The aim is to find the pressure at which the c-axis Drude plasma energy of Ta2C (CdI2 type) reaches 3.951 eV, within 0.008 eV. This is determined from PBE calculations in VASP 6.6.1. Results can be obtained for 0, 5, 10, 15 and 20 GPa, and for no setting in between or beyond.

Starting at 10 GPa, the result is 3.931 eV.

The value is too low. A single run gives no direction, so a second run follows at 20 GPa, giving 3.973 eV.

The linear estimate from the last two runs is about 14.8 GPa. The closest setting that can be run is 15 GPa, and it gives 3.953 eV.

With this result the target of 3.951 eV is met within the tolerance, after three runs in total.